What strain along [111] under uniaxial stress brings GeC (zinc blende) to the wanted volume per atom

Problem: find the strain along [111] under uniaxial stress for which the volume per atom of GeC (zinc blende) is 12.00 Å³, within 0.02 Å³. Method: calculations with PET-OMAD-S, carried out in UPET 0.3.1. Runs are possible at 0, +1.2, +2.4 and +3.6 % and at no other setting.

At +3.6 %, the first calculation gives 12.22 Å³. It is known that stretching a crystal usually gives it more volume. Since the value so far is too high, this points the search toward +2.4 %, and that setting gives 12.11 Å³. The linear estimate from the last two runs is about +1.2 %. The closest setting we can use is +1.2 %, and there the result is 12.00 Å³. This meets the target of 12.00 Å³ within the tolerance, and the search ends.